### Tuning the lattice parameter c of ThCu2 (P6/mmm) by share of Cu replaced by Co

Calculations with r2SCAN in the unnamed plane-wave code were used to determine at which share of Cu replaced by Co the lattice parameter c of ThCu2 (P6/mmm) came to 3.6220 Å, within 0.0070 Å. The calculations were restricted to the settings 0, 4.17, 8.33 and 16.67 %, and no other values were accessible.

The first value obtained, at 4.17 %, was 3.5152 Å. Too low a value had been obtained, and with only one run the direction was unclear. At 0 %, the second run gave 3.4870 Å. Drawing a straight line through the last two results placed the target near 20.0 %. The closest setting available was 16.67 %, and it gave 3.6229 Å. This was within the tolerance, and the search ended there.